## A crystal of specified shear modulus from crystals of space group I-42m that contain selenium

PET-MAD-S 1.6 calculations in UPET, one candidate at a time, seek a shear modulus of 12 GPa (within 1 GPa) among 8 crystals of space group I-42m that contain selenium.

Values of mean nearest-neighbour distance for the candidates, taken from earlier calculations:

| candidate | mean nearest-neighbour distance (Å) |
|---|---|
| Ca2InAgSe4 | 2.6759 |
| TiZnCu2Se4 | 2.4174 |
| Ga4GeSb2Se | 2.5122 |
| MgCu2GeSe4 | 2.4295 |
| TiAg4Se4 | 2.5442 |
| HfZnCu2Se4 | 2.4392 |
| Hg4Te3Se | 2.7584 |
| Mg4TeSe2S | 2.5382 |

For crystals of space group I-42m that contain selenium, earlier results link a larger mean nearest-neighbour distance mostly to a lower shear modulus. The search uses this to choose candidates. First candidate: HfZnCu2Se4, giving 15 GPa. To bring the value down, Ga4GeSb2Se with a larger mean nearest-neighbour distance (2.5122 Å) is calculated next: 29 GPa. Contrary to the rule of thumb, the value for Ga4GeSb2Se departs from the target. Other factors than mean nearest-neighbour distance matter, and the search goes on. To bring the value down, Hg4Te3Se with a larger mean nearest-neighbour distance (2.7584 Å) is calculated next: 12 GPa. The result is within the tolerance, and this crystal is the one sought.